We seek the share of Bi replaced by Sb for which the calculated density of NaBiSe2 (Fd-3m) equals 4.8 g/cm³ within 0.1 g/cm³. All runs use PBE in GPAW. Calculations are available only at the following settings: 0, 25, 50, 75 and 100 %.

The search starts at 25 %. The result there is 5.6 g/cm³.

The target is lower than this. A second run, at 75 %, is needed to see in which direction to proceed, and it gives 5.1 g/cm³.

The direction was right, but the value is still short of the target. A run further along, at 100 %, gives 4.8 g/cm³.

This meets the target of 4.8 g/cm³ within the tolerance. The search is complete.